There are 14 crystals of three elements to choose from. We want one with a phonon-limited resistivity at 300 K of 17.66 μΩ cm, give or take 1.00 μΩ cm. We calculate one candidate at a time with PBEsol in the unnamed plane-wave code.

We already have the Drude plasma energy for each candidate from earlier calculations. Here they are.

| candidate | Drude plasma energy (eV) |
|---|---|
| ZrTaN2 (P-6m2) | 4.503 |
| BaCuGe3 (I4mm) | 4.885 |
| Al3CuPt (P3m1) | 5.378 |
| HfTaAl4 (F-43m) | 4.200 |
| ZrVC2 (R-3m) | 4.505 |
| NiRhRu2 (P3m1) | 6.502 |
| CaIrSi3 (I4mm) | 4.408 |
| PtRhMo2 (Pmm2) | 5.904 |
| Hf2TaN3 (P-6m2) | 4.307 |
| Ag2AuPd (P-6m2) | 7.181 |
| Ta2MoN3 (P-6) | 4.245 |
| TiMoN (P3m1) | 4.896 |
| PtRhMo2 (P4mm) | 5.867 |
| NaZnGe (P4/nmm) | 4.965 |

For crystals of three elements, earlier results show that the Drude plasma energy and the phonon-limited resistivity at 300 K mostly move in opposite ways. So a higher Drude plasma energy points to a lower phonon-limited resistivity at 300 K. I chose candidates with this in mind.

Our first candidate is Al3CuPt, with a calculated phonon-limited resistivity at 300 K of 8.64 μΩ cm.

That value is too low. We move to a lower Drude plasma energy and take ZrVC2, whose Drude plasma energy is 4.505 eV. The result is 36.45 μΩ cm.

The last two results give a linear estimate of about 5.095 eV for the Drude plasma energy. Among those left, NaZnGe is nearest, at 4.965 eV. It gives 19.19 μΩ cm.

At this point no candidate is left to try in the expected range. The search rule and the earlier results put the Drude plasma energy of the wanted crystal between 4.965 eV and 5.378 eV. The closest we found was NaZnGe, at 19.19 μΩ cm. The search ends without a crystal that fits.